The goal is a crystal with a longitudinal speed of sound of 5.77 km/s, within 0.10 km/s. The candidates are 8 crystals of three elements. We compute them one after another with PET-OMat-S in UPET 0.3.1.

Each candidate is listed with its known mean atomic mass.

\begin{tabular}{lrr}
\hline
candidate & structure & mean atomic mass (u) \\
\hline
CdZnS2 & R3m & 60 \\
La2CdCu & P4/mmm & 113 \\
Hg3PbTe4 & Pm-3m & 165 \\
Ni3PtMo4 & P4/mmm & 94 \\
SiGe4Sn5 & Cm & 91 \\
Co2Cu2N & P4/mmm & 52 \\
Ta3Te5Se & Cm & 140 \\
Al6NiRu & P-6m2 & 40 \\
\hline
\end{tabular}

Earlier results for crystals of three elements show that a higher mean atomic mass mostly goes with a lower longitudinal speed of sound. This trend guides the choice of candidates.

The search begins with Ni3PtMo4. Its longitudinal speed of sound is 5.57 km/s. This falls short of the target. The next candidate has a lower mean atomic mass. We choose SiGe4Sn5, with 91 u, which yields 4.02 km/s. Contrary to the trend, SiGe4Sn5 takes us further from the target. This shows that the mean atomic mass does not decide everything. We continue. Since the value is below the target, we try Al6NiRu, with a lower mean atomic mass of 40 u. This gives 6.47 km/s. By a linear estimate, the target corresponds to a mean atomic mass of about 55 u. Co2Cu2N, at 52 u, is the nearest remaining choice. It yields 5.70 km/s. With this result inside the tolerance, the search identifies this crystal and stops.